This search covers 9 crystals of four elements. It looks for a volume per atom of 14.18 Å³, within 0.70 Å³. Each run is a MACE-MPA-0 calculation in MACE for a single candidate.

For each candidate, the mean atomic mass is already known. It is given below.

\begin{tabular}{lr}
\hline
candidate & mean atomic mass (u) \\
\hline
TaNb2Co8Mo (P-4m2) & 78 \\
Y6ScGaN8 (P2/m) & 48 \\
Ga3InSb3P (Pm) & 90 \\
Sr2BiSb2P (Imma) & 110 \\
ZrHf5C3N3 (Cm) & 88 \\
Cd2Ag3BiO6 (C2/m) & 71 \\
Hf2TiRuO8 (P2) & 53 \\
Zr2AuIrSn2 (R3m) & 135 \\
ZrTa2NbN4 (P2/m) & 75 \\
\hline
\end{tabular}

Earlier results cover crystals of four elements. Within this group, the volume per atom is mostly larger when the mean atomic mass is higher. This trend guides the next choice.

The search starts with Zr2AuIrSn2. The calculated volume per atom is 22.43 Å³. Too high. The next pick is Ga3InSb3P, whose mean atomic mass is lower, at 90 u. It gives 29.02 Å³. Ga3InSb3P did not bring the result closer. The mean atomic mass is only a rough guide. Since the value is too high, Y6ScGaN8 follows. Its mean atomic mass of 48 u is lower. The calculation gives 13.83 Å³. This crystal is the one sought. The search ends after three runs.